**Finding the pressure that gives Cs3LuBr6 (Fm-3m) the wanted band gap**

For Cs3LuBr6 (Fm-3m), I'm looking for the pressure that gives a band gap of 4.832 eV ± 0.009 eV, using r2SCAN in VASP. The settings we could run are 0, 0.5, 1 and 1.5 GPa. Nothing in between was computed.

Starting point 1.5 GPa, result 4.947 eV. The value from the first run is too high, and that run used the end setting of the range. So the only settings worth trying are on the opposite side. With 1 GPa the result is 4.893 eV. A linear estimate gives about 0.44 GPa. The closest available setting is 0.5 GPa, with 4.831 eV. This one is inside the tolerance, and the search ends with three runs.